Search for the strain along [001] under uniaxial stress that gives Na2SrGeS4 (I-42m) a target uniaxial stress

The question is at which strain along [001] under uniaxial stress the uniaxial stress of Na2SrGeS4 (I-42m) reaches 1.2 GPa, within 0.1 GPa. Calculations with MACE-MPA-0 in MACE answer it. Runs are possible only at the following settings: -3, -1.5, +1.5 and +3 %.

The first setting is −1.5 %. It yields −0.8 GPa. Status: the value is too low. Known relation: more stretching needs more tensile stress. Next setting: +3 %. Result: 1.3 GPa. The target of 1.2 GPa is met within the tolerance. The search stops here.